Among 10 crystals that contain gallium, one with a longitudinal speed of sound of 5.366 km/s, within 0.100 km/s, is sought. Calculations with PET-OMat-S in UPET are run one candidate at a time.

The mean atomic mass is known for all candidates. It is listed below.

```
candidate,mean atomic mass (u)
Ga3In4Sb7 (R3m),109
AlGaAsN (Pm),46
Ga2InP3 (P6_3mc),58
AlGa6Sb3As4 (R3m),79
AlGa5Sb3As2P (Pm),77
Ga2Cu (P4/mmm),68
Al5GaAsP5 (Pmm2),36
Sc2AlGa3N6 (P2/m),34
Ga2AsP (P3m1),61
Ga7InSb8 (F-43m),99
```

Earlier results for crystals that contain gallium show a trend. Those with a higher mean atomic mass mostly have a lower longitudinal speed of sound. We use this to guide the choice.

For Ga7InSb8, the first candidate, the calculated longitudinal speed of sound is 3.763 km/s.

The value falls short of the target. Ga2Cu, whose mean atomic mass is lower at 68 u, is calculated next. It gives 3.830 km/s.

This is too low, so the next candidate has a lower mean atomic mass: Al5GaAsP5, with 36 u. It gives 7.037 km/s.

A straight line through the last two points suggests a mean atomic mass of about 53 u. The candidate left that comes nearest is Ga2InP3, with 58 u. It gives 5.324 km/s.

The result is close enough to the target of 5.366 km/s. This crystal is the answer, found after four runs.